Screening crystals of space group Amm2 for a chosen formation energy

Aim: find which of 10 crystals of space group Amm2 reaches a formation energy of −0.63 eV/atom, give or take 0.08 eV/atom. Method r2SCAN+D3(BJ)-ATM, program unnamed, one crystal at a time. Known mean atomic mass of each candidate:

```
candidate,mean atomic mass (u)
AlGa2InSb4,96.0
AlGa2InAs4,72.6
AlGa2InP4,50.6
KNaY4Cu2S8,50.1
AlAgTe2,97.5
Ga3InSb3As,95.5
NaAlTe2,76.3
LiAlTe2,72.3
NaLaZr2O6,44.0
ZrTi3N4O2,32.3
```

In earlier results for crystals of space group Amm2, mean atomic masses and formation energies mostly rise together, a higher mean atomic mass with a higher formation energy. That guides which candidate I try.

1. Run 1 is AlAgTe2, giving −0.16 eV/atom.
2. The result is too high. Next is Ga3InSb3As, with a mean atomic mass of 95.5 u, which is lower. It gives −0.20 eV/atom.
3. Too high, so next a crystal with a lower mean atomic mass: NaAlTe2, at 76.3 u. It gives −0.56 eV/atom.

This crystal meets the target of −0.63 eV/atom, and the search is over.